From 10 crystals of space group P2/m that contain oxygen, a crystal is to be identified whose band gap is 1.459 eV, within 0.080 eV. The band gap is obtained one candidate at a time from PBE calculations in CP2K. The geometries used here come from a relaxation carried out beforehand with PBEsol. The candidates are listed below together with their known mean atomic mass.

```
candidate  mean atomic mass (u)
MgZn2CdO4                    41
Zr3SiO8                      36
SiGe3O8                      31
HfSiGe2O8                    40
GaAgHg2O4                    80
ZrSiGe2O8                    33
GaCd2AgO4                    58
Nb2O5                        38
HfTi3O8                      38
Nb3WO8                       49
```

The choice is guided by earlier results for crystals of space group P2/m that contain oxygen: where the mean atomic mass is higher, the band gap mostly takes a smaller value.

The first crystal calculated is Nb3WO8, with a result of 0.000 eV. To raise the result, the search moves to a lower mean atomic mass: SiGe3O8, with 31 u, gives 2.090 eV. A straight line through the last two results puts the target at a mean atomic mass of about 36 u. Of the crystals left, Zr3SiO8 comes nearest, with 36 u. It gives 2.641 eV. Against the rule of thumb, the result for Zr3SiO8 lies further from the target. Evidently the mean atomic mass does not account for everything, and the search goes on. As the value exceeds the target, the next candidate should have a higher mean atomic mass. This is MgZn2CdO4, at 41 u, which gives 0.566 eV. Since the value is too low, a candidate with a lower mean atomic mass is chosen, namely Nb2O5 (38 u). The calculation gives 1.503 eV. The result matches the target of 1.459 eV within the tolerance, so this crystal is the one looked for, found after five runs.